# Finding the strain along [100] under uniaxial stress at which Sn2SeS (P4/mmm) reaches a target transverse strain

Calculations with r2SCAN in the unnamed plane-wave code are used to find the strain along [100] under uniaxial stress at which the transverse strain of Sn2SeS (P4/mmm) equals 0.20 % within 0.06 %. The choice is limited to -1.6, -0.8, +0.8 and +1.6 %, since calculations are possible at these settings and at no others.

A first run at −1.6 % yields 0.52 %.

It is known that a crystal that is stretched in one direction usually shrinks across it. Because the current value is too high, the next run used +0.8 % and obtained −0.27 %.

The last two runs, joined by a straight line, point to about −0.63 %. At −0.8 %, the nearest available setting, the result is 0.24 %.

That result is within the tolerance, and the search stops after three runs.

The table below lists every run described above, in the order in which they were made.

\begin{tabular}{lr}
\hline
strain (\%) & transverse strain (\%) \\
\hline
-1.6 & 0.52 \\
0.8 & -0.27 \\
-0.8 & 0.24 \\
\hline
\end{tabular}